The question here is which pressure brings the band gap of SnO2 (rutile) to 0.25 eV, within 0.03 eV. We answer it with revPBE+D3 calculations in SIESTA. Only 0, 4, 8 and 12 GPa are available as settings for the runs.

We start at 4 GPa and get 0.49 eV. That is too high, and a single run does not show which way to go, so the next run is at 8 GPa. It gives 0.70 eV. The last two runs, joined by a straight line, reach the target at roughly −0.6 GPa. So the next run is at 0 GPa, the nearest setting available, giving 0.27 eV. With this result inside the tolerance, the search is complete after three runs.